The search looks for the pressure that brings the volume per atom of Hf2TiRuN4 (Pmmm) to 10.16 Å³ within 0.01 Å³, using LDA calculations in SIESTA 5.4.2. The available settings are 0, 2, 4 and 6 GPa. Runs at other settings are not possible.

The first run, at 0 GPa, gives 10.35 Å³.

With the value too high, the search moves toward 4 GPa because pressure lowers the volume per atom. That run gives 10.22 Å³.

From a straight line through the last two results, the target lies near 5.8 GPa. At 6 GPa, the closest available setting, the result is 10.16 Å³.

This is within the tolerance, so the search ends.